We search 12 crystals that contain carbon for a density of 3.31 g/cm³. The tolerance is 0.30 g/cm³. Candidates are calculated one at a time with MACE-MPA-0 in MACE.

We already know the mean atomic mass of every candidate. It is listed below:

```
candidate  structure  mean atomic mass (u)
Si2GeSnC2       P3m1                  45.3
HfCrC2        P4/mmm                  63.6
HfMo2SiC2       P3m1                  70.4
Hf2CO           R-3m                  96.2
HfNb2CN2        I4mm                  67.4
VWC2           P-3m1                  64.7
Ti2NbCN2        P3m1                  38.1
P2C             Pa-3                  24.7
Ni3HgC         Pm-3m                  77.7
Ta2NbC3         Ima2                  81.8
TiMoC          I-4m2                  51.9
NbW3C4          Imm2                  86.6
```

The trend holds within crystals that contain carbon. Earlier results link a higher mean atomic mass to a higher density in most cases. So the mean atomic mass guides the choice.

We calculate NbW3C4 first. Its density is 13.60 g/cm³.

Above the target, so we move to a lower mean atomic mass. P2C (24.7 u) yields 3.36 g/cm³.

That crystal meets the target of 3.31 g/cm³. The search ends after two runs.